The target is a density of 11.011 g/cm³ for LaAlAu3Si (P2/m), within 0.010 g/cm³, and the variable to adjust is the strain along [100] under uniaxial stress. Each run was a calculation with PBE in VASP 6.6.1. Only a fixed set of settings was available for the calculations, namely -4.5, -3, -1.5 and 0 %, so the answer has to be one of these.

Starting at 0 % gives a value of 10.924 g/cm³. It is known that stretching a crystal usually lowers its density. As the result up to this point was too low, this pointed towards -1.5 %, which gave 10.983 g/cm³. The last step went the right way but not far enough, so the next run was further on, at -3 %. It gives 11.036 g/cm³. The search found no setting within the tolerance. The results for -3 % and -1.5 %, which are neighbours, lie on either side of the target of 11.011 g/cm³. Of these, -3 % is closer, with 11.036 g/cm³. By linear interpolation, the target would be reached at about -2.3 %.